The question is which of 13 zinc-doped crystals that contain silicon has a substitution energy of 3.1 eV, within 0.1 eV. We calculate the substitution energy for one candidate at a time, with MACE-MPA-0 in MACE.

We begin from values obtained in earlier calculations. The change in volume per atom of each candidate is shown below.

```
candidate   crystal structure                      defect  change in volume (%)
V3Co2NiSi3               P3m1  Zn-doped, cell of 36 atoms                 0.859
CdSiAs2                 I-42d  Zn-doped, cell of 32 atoms                −1.173
LaCu2Si2               I4/mmm  Zn-doped, cell of 25 atoms                 0.588
Pd2Si                   P-62m  Zn-doped, cell of 27 atoms                 0.569
Pd2SiGe                Pmc2_1  Zn-doped, cell of 32 atoms                 0.427
Mg2SiSnN4                 I-4  Zn-doped, cell of 32 atoms                −0.359
Al2SiO5                  Pnnm  Zn-doped, cell of 32 atoms                 2.417
In2Si2O7                Fd-3m  Zn-doped, cell of 44 atoms                −0.726
VSi2                   P6_422  Zn-doped, cell of 27 atoms                 0.824
CoNi4Si10                Immm  Zn-doped, cell of 30 atoms                 2.042
CaAl2Si2                P-3m1  Zn-doped, cell of 30 atoms                −0.017
BaSi2                  P4_132  Zn-doped, cell of 24 atoms                 0.634
VMo4Si2Ge              I4/mcm  Zn-doped, cell of 32 atoms                −0.160
```

For zinc-doped crystals that contain silicon, earlier results indicate that the substitution energy is mostly higher when the change in volume per atom is larger. The next candidate is chosen with this in mind.

Run 1: Zn-doped Pd2SiGe, which gives 0.0 eV. Too low. The next candidate should have a larger change in volume per atom, so we take Zn-doped Al2SiO5, whose change in volume per atom is 2.417 %. Result: 5.3 eV. The result is above the target. We therefore choose a candidate with a smaller change in volume per atom, namely Zn-doped V3Co2NiSi3 (0.859 %), and obtain 1.6 eV. The result is below the target. We therefore choose a candidate with a larger change in volume per atom, namely Zn-doped CoNi4Si10 (2.042 %), and obtain 3.1 eV. The search is complete: this is the crystal we were after, found after four runs.